**Setting the minimum optical phonon frequency of KPb2PCl2 (P-6m2) through adjustment of the pressure**

This section determines, by PBEsol calculations in GPAW 26.7.0, the pressure that brings the minimum optical phonon frequency of KPb2PCl2 (P-6m2) to 46.87 cm⁻¹ with a tolerance of 0.80 cm⁻¹. It should be borne in mind that the workflow permits runs at 0, 2, 4, 6 and 8 GPa alone.

Starting at 8 GPa yields 58.14 cm⁻¹. Next is 6 GPa, which gives 54.98 cm⁻¹. It was chosen because the first run, at an extreme of the range, gave a value above the target, so only one side of the range was left to search. On a linear estimate from the two most recent runs, the target lies near 0.9 GPa. A run at 0 GPa, the nearest available setting, gives 41.75 cm⁻¹. The last two points, joined by a straight line, meet the target at around 2.3 GPa. Taking the nearest available setting, 2 GPa, the result is 47.13 cm⁻¹. The search therefore stops at 2 GPa, where the value of 47.13 cm⁻¹ meets the target of 46.87 cm⁻¹. In all, four runs were needed.